The task is to find the biaxial strain in its plane that gives SnPbSeS (single layer) a minimum direct gap of 1.19 eV. The result may differ from the target by 0.01 eV. Each run uses HSE06@PBE in GPAW 26.7.0. Before these calculations, the structures were relaxed with another method. That method was LDA. Calculations are available only at 0, +0.75, +1.5 and +2.25 %.

The search starts at +1.5 %. The result is 1.22 eV. This value is too high. One run does not show which way to go. A second run is therefore made at +2.25 %. It gives 1.26 eV. A linear estimate from the last two runs puts the target near +0.94 %. The closest setting that can be used is +0.75 %. The run there gives 1.19 eV. The result lies within the tolerance. The search took three runs in total.